Mean nearest-neighbour distance of YScAl2N4 (Pmm2) as a function of strain along [100] under uniaxial stress

This section searches for the strain along [100] under uniaxial stress that gives YScAl2N4 (Pmm2) a mean nearest-neighbour distance of 2.0615 Å, with a tolerance of 0.0020 Å. All runs use PBEsol, as implemented in SIESTA. The available settings are limited to -4.5, -3, -1.5 and 0 %.

A first calculation at -3 % gives 2.0761 Å. It is known that stretching a crystal usually moves its atoms apart. With the value so far too high, the search moves to -4.5 %, which yields 2.0608 Å.

This meets the target of 2.0615 Å within the tolerance, and no further runs are needed. Exactly 2.0615 Å would require about -4.43 %, as interpolation between the runs shows.